## Finding a target minimum direct gap in crystals that contain magnesium

Which of 8 crystals that contain magnesium has a minimum direct gap of 1.2 eV, within 0.1 eV? We calculate the minimum direct gap one candidate at a time with PBE+D3(BJ) in Quantum ESPRESSO. Before the calculations, the structures were relaxed with PBEsol.

The mean atomic mass of each candidate is already known:

```
candidate   structure  mean atomic mass (u)
MgZnCd2Te4     P222_1                 103.1
MgCdSe2         I-42d                  73.7
MgZnTe2           R3m                  86.2
MgZn3O4         P-4m2                  35.6
Mg3Zn2O5       I4/mmm                  28.4
Mg3CdO4         Pm-3m                  31.2
MgZnCd2S4      P222_1                  55.3
NaMgHBr2         Pmmm                  41.6
```

In crystals that contain magnesium, a smaller minimum direct gap mostly goes with a higher mean atomic mass, according to earlier results. This guides the search. We start with MgZnTe2, which gives 1.4 eV. The value is above the target. We move to a higher mean atomic mass and try MgZnCd2Te4 (103.1 u), which gives 1.2 eV. This crystal is the one we were looking for.